At what biaxial strain in the (0001) plane does the mean nearest-neighbour distance of ScAl2GaO6 (R3) come to 1.899 Å, within 0.001 Å? Calculations with PBEsol in Quantum ESPRESSO 7.5 answer this. Values exist only at -2.25, -1.5, -0.75 and 0 %, with no intermediate settings.

Run one, at -2.25 %, gives 1.891 Å.

With the current value too low, the search moves to -0.75 %, because stretching a crystal usually moves its atoms apart. This setting gives 1.905 Å.

By a straight line through the two latest runs, the target lies at about -1.39 %, so -1.5 % is next, giving 1.898 Å.

The target of 1.899 Å is thus met within the tolerance.